I want to find which of 12 crystals that contain caesium has a volume per atom of 16.657 Å³, within 0.800 Å³. I calculate the volume per atom for one candidate at a time with LDA in VASP 6.6.1.

The mean atomic mass is already known for every candidate and is listed below.

| candidate | structure | mean atomic mass (u) |
|---|---|---|
| CsZnBAs2O8 | P-1 | 37 |
| CsLiNb2S6 | R32 | 52 |
| CsKCrF6 | F-43m | 38 |
| CsHgSbSe2S | Cmc2_1 | 108 |
| Cs2Cd2Sb2SeS5 | Cm | 81 |
| Cs2NaBiF6 | Fm-3m | 61 |
| CsPbBrCl2 | P4/mmm | 98 |
| CsPbBr3 | I4/mcm | 116 |
| Cs2YAgF6 | Fm-3m | 58 |
| CsW2O6 | Fd-3m | 66 |
| CsKWF6 | F-43m | 52 |
| CsBa2PCl2 | P-6m2 | 85 |

From what I have seen before for crystals that contain caesium, the mean atomic mass and the volume per atom tend to rise together. I pick candidates on that basis.

Starting with Cs2Cd2Sb2SeS5, I get a volume per atom of 27.911 Å³.

That is too high, so next is a crystal with a lower mean atomic mass: CsLiNb2S6, at 52 u. It gives 20.951 Å³.

Too high. I moved to CsKCrF6, whose mean atomic mass is lower (38 u), and got 15.985 Å³.

Good enough: this crystal meets the target, and it took three runs.